At which pressure does the c-axis product of resistivity and mean free path of RhO2 (rutile) come to 11.854 ×10⁻¹⁶ Ω m², within 0.005 ×10⁻¹⁶ Ω m²? I tried to answer this with PBEsol calculations in Quantum ESPRESSO. I could only run the calculations at 0, 1.5, 3 and 6 GPa, so the answer has to come from those settings.

At 3 GPa, the result is 11.910 ×10⁻¹⁶ Ω m². Too high, but a single run does not show which way the value moves. A second run at 0 GPa gives 11.958 ×10⁻¹⁶ Ω m². A straight line through the last two runs reaches the target at about 6.5 GPa. The nearest setting available is 6 GPa, and it gives 11.854 ×10⁻¹⁶ Ω m². This is within the tolerance, so the search is over.